Which biaxial strain in the (001) plane gives ScAl2GaN4 (P-42m) a volume per atom of 12.161 Å³, within 0.010 Å³? Each run is a PW91 calculation in VASP. Calculations can be done at 0, +1.2, +2.4 and +3.6 % only.

Run 1 at +2.4 % yields 12.081 Å³. Current value: too low. It is known that stretching a crystal usually gives it more volume. This points to +3.6 % as the next setting, and it gives 12.155 Å³. Within tolerance at +3.6 % (12.155 Å³). Total: two runs.